At which strain along [1-100] under uniaxial stress does the volume per atom of Ba3NaBiO6 (R-3c) reach 16.765 Å³, within 0.010 Å³? Calculations with LDA in VASP 6.6.1 are used to find out. The available settings are limited to -2, -1, 0, +1 and +2 %.

The search opens with a run at 0 %. The result is 16.696 Å³. The value so far is too low. Since stretching a crystal usually gives it more volume, the next run uses +2 %, which gives 16.839 Å³. The last two runs, joined by a straight line, suggest about +1.0 %. At +1 %, the nearest setting on offer, the result is 16.768 Å³. This is close enough to 16.765 Å³, and the search ends.